Finding the biaxial strain in the (001) plane at which AlNi2Cu3 (Pm) reaches a target density

We sought the biaxial strain in the (001) plane at which the density of AlNi2Cu3 (Pm) reaches 7.829 g/cm³, within 0.020 g/cm³, using PBE calculations in VASP. Runs can be carried out only at -2.4, -1.2, 0, +1.2 and +2.4 %, with no intermediate settings.

We began at 0 %, which yields 7.703 g/cm³.

So far the value is too low. It is known that stretching a crystal usually lowers its density, and the search therefore continues with −1.2 %, for which we obtain 7.826 g/cm³. This value is within the tolerance, so the search ends after two runs.